The question was at which biaxial strain in the (11-20) plane the density of GaAl3N4 (R-3m) comes to 4.982 g/cm³, within 0.010 g/cm³. I answered it by calculations with MACE-MPA-0 in MACE. Please keep in mind that the runs are restricted to -1.5, -0.75, 0, +0.75 and +1.5 %.

I began at 0 %, which gave 4.944 g/cm³. It is known that stretching a crystal usually lowers its density. As the value was too low, the next run used -0.75 %, and the result was 5.005 g/cm³. No setting meets the requirement. The target of 4.982 g/cm³ lies between the results for -0.75 % and 0 %, which are neighbouring settings, but neither result is within the tolerance. The closer of the two is -0.75 %, with 5.005 g/cm³. A straight line between the two results reaches 4.982 g/cm³ at about -0.47 %.